Problem: which of 11 crystals of space group C2/m that contain oxygen has a minimum direct gap of 1.598 eV, within 0.100 eV? The minimum direct gap is calculated for one candidate at a time with PBEsol in VASP 6.6.1. Before these calculations, all structures were relaxed with a different method, PBE. We start from the mean atomic mass, which is known for all candidates:

```
candidate   mean atomic mass (u)
CdSn2O3                       66
Sc2Si2O7                      23
Lu2Si2O7                      47
Sr2MgB2O6                     29
InAu7O4                      130
ScGaO3                        33
Mg2Ti3O8                      25
NaBiO2                        66
Lu4HfSe4O4                    97
GaInO3                        47
ZnSiO3                        28
```

Since earlier results for crystals of space group C2/m that contain oxygen show that a higher mean atomic mass mostly comes with a smaller minimum direct gap, the mean atomic mass serves as a guide.

Starting with Lu2Si2O7, the calculation gives a minimum direct gap of 4.582 eV.

To bring the value down, InAu7O4 is calculated (mean atomic mass 130 u, higher): 0.596 eV.

The last two results, joined by a straight line, point to a mean atomic mass of about 109 u. Nearest among those left is Lu4HfSe4O4 (97 u), which yields 0.912 eV.

Too low, then. Next is CdSn2O3, whose mean atomic mass of 66 u is lower, and it yields 1.596 eV.

This is the crystal we were looking for, so the search ends.